Among 13 crystals that contain aluminium, we seek one with a band gap of 2.98 eV, allowing a deviation of 0.10 eV. Each candidate is calculated separately with AM05, using SIESTA. The calculations start from crystal structures that had previously been relaxed with PBEsol.

The table below gives the mean atomic mass of each candidate, which was already known before the search began.

| candidate | structure | mean atomic mass (u) |
|---|---|---|
| Al3Ga5In2N10 | Pm | 40.0 |
| AlAuO2 | P6_3/mmc | 64.0 |
| AlGaIn2O6 | P-6m2 | 42.2 |
| Sc3Al2N5 | C2/m | 25.9 |
| AlGa3In2P6 | P3m1 | 54.3 |
| AlGa3In2As6 | P3m1 | 76.3 |
| ScAl5N6 | P3m1 | 22.0 |
| AlInBiP | R3m | 95.4 |
| AlGa3In2N6 | P3m1 | 45.8 |
| Na2AlH4ClO4 | P4/nmm | 14.7 |
| Al4NiRu | R-3m | 44.6 |
| Al2GaIn3N6 | P31m | 46.0 |
| AlInO3 | R3c | 38.0 |

Among crystals that contain aluminium, earlier results indicate that a higher mean atomic mass mostly goes with a smaller band gap, so the search was steered by the mean atomic mass of each candidate. A first calculation, for AlGa3In2As6, returns 0.15 eV. Since the value lies below the target, the search moves to a lower mean atomic mass and takes Sc3Al2N5 (25.9 u), which yields 0.45 eV. Being below the target, this calls for a lower mean atomic mass. The next candidate is therefore Na2AlH4ClO4, whose mean atomic mass of 14.7 u leads to 4.67 eV. The last two results, joined by a straight line, point to a mean atomic mass of about 19.2 u. Since ScAl5N6 comes nearest among those left, with 22.0 u, it is calculated next and gives 2.95 eV. This crystal is the one that was looked for, and the search stopped here.